At what share of Rb replaced by K does the lattice parameter c of Rb3Au3Sb2 (R-3m) equal 21.6551 Å to within 0.0100 Å? This is determined by r2SCAN+D3(BJ) calculations in VASP. Runs can be performed at 0, 33.3, 66.7 and 100 %, and at no other setting.

A first calculation at 66.7 % returns 21.5300 Å. The value is below the target. To find which way the setting must move, a second run is made at 100 %, which gives 21.4348 Å.

The linear estimate based on the last two runs is 23 %. At 33.3 %, the nearest setting available, the result is 21.6596 Å. The result lies within the tolerance, so the search ends here.